I want to find, among 11 crystals of three elements, one with a density of 13.37 g/cm³, within 0.30 g/cm³. I compute the candidates one after another with PBEsol in the unnamed plane-wave code.

The mean atomic mass is already known for each candidate:

| candidate | structure | mean atomic mass (u) |
|---|---|---|
| WMo2S9 | P-3m1 | 55.4 |
| Ga5AsP4 | Imm2 | 54.7 |
| Lu3ZrS4 | Pm-3m | 93.0 |
| Fe3Ni4Pt | I4/mmm | 74.7 |
| AuPd2Sn | P4/mmm | 132.1 |
| Ti6AlNi | Pm-3 | 46.6 |
| CoPtF6 | R-3 | 46.0 |
| Na2Cu4S3 | C2/m | 44.0 |
| LaRuSi3 | I4mm | 64.8 |
| MoSiGe | I4mm | 65.6 |
| Ti3Cu2Mo | P4/mmm | 61.1 |

Earlier results for crystals of three elements show that those with a higher mean atomic mass mostly have a higher density. I use this to guide the choice of the next candidate. For the first candidate, Ti3Cu2Mo, the result is 7.01 g/cm³. Since the result falls short of the target, I choose AuPd2Sn, with a higher mean atomic mass of 132.1 u. It yields 13.27 g/cm³. That matches the target of 13.37 g/cm³ within the tolerance, and I stop after two runs.